Locating the strain along [1-100] under uniaxial stress that yields a desired volume per atom for Ga2O3 (R-3c)

The aim is a volume per atom of 9.788 Å³ (tolerance 0.008 Å³) for Ga2O3 (R-3c), to be reached by varying the strain along [1-100] under uniaxial stress. Calculations use PBEsol in VASP 6.6.1. No setting other than 0, +1.5, +3 and +4.5 % can be sampled.

At 0 %, the initial calculation yields 9.735 Å³. +1.5 % is chosen next because the value is too low and stretching a crystal usually gives it more volume. This run gives 9.790 Å³.

The search ends at +1.5 %, where the result of 9.790 Å³ matches 9.788 Å³ within tolerance, after two runs. An interpolation between runs gives about +1.45 % for exactly 9.788 Å³.